For GaFe2N (P2_1), the biaxial strain in the (010) plane that gives a mean nearest-neighbour distance of 1.932 Å within 0.001 Å is determined with PBEsol, using VASP. Only the settings 0, +1, +2 and +3 % are available for runs.

The search is started at +2 %, where 1.938 Å is obtained.

The value exceeds the target. Since the direction is not known from a single run, a second run is made at +3 %, giving 1.932 Å. The tolerance is met, and the search is concluded after two runs.